## The biaxial strain in the (100) plane at which SiGeO4 (Cmmm) has the wanted band gap

I looked for the biaxial strain in the (100) plane at which the band gap of SiGeO4 (Cmmm) hits 4.316 eV (tolerance 0.030 eV), using HSE06@PBE in GPAW. The structures were relaxed with PBE beforehand. Runs are only available at -1, -0.5, 0, +0.5 and +1 %.

Starting at 0 %: 4.630 eV. Too high. With one point the direction is unclear, so a second run at -1 % gives 4.925 eV. A straight line through the last two runs reaches the target at about +1.06 %. The nearest available setting is +1 %, which gives 4.333 eV. That is within the tolerance, so the search stops here.